**Finding the biaxial strain in the (0001) plane that gives La4Y2O9 (R3) a chosen density**

The question is at which biaxial strain in the (0001) plane the density of La4Y2O9 (R3) reaches 6.162 g/cm³. A tolerance of 0.005 g/cm³ is allowed. Calculations with MACE-MPA-0 in MACE answer it. The search is limited to the settings -1, -0.5, 0, +0.5 and +1 %.

The search begins at 0 %. This gives 6.188 g/cm³. The value so far is too high. We know that stretching a crystal usually lowers its density. The next setting is therefore +0.5 %. It gives 6.162 g/cm³. This matches the target of 6.162 g/cm³ within the tolerance. The search ends after two runs.